Using LAMMPS with rigid-ion Morse, runs at several values of the biaxial strain in the (0001) plane are made until the volume per atom of MgZnO2 (R-3m) is within 0.02 Å³ of 9.41 Å³. Runs are available only at the following settings: -1, 0, +1 and +2 %.

The search starts at 0 %, which gives 9.29 Å³.

So far the result is too low. It is known that stretching a crystal usually gives it more volume, which points the search toward +1 %. That run gives 9.41 Å³. That falls within the tolerance, which completes the search in two runs.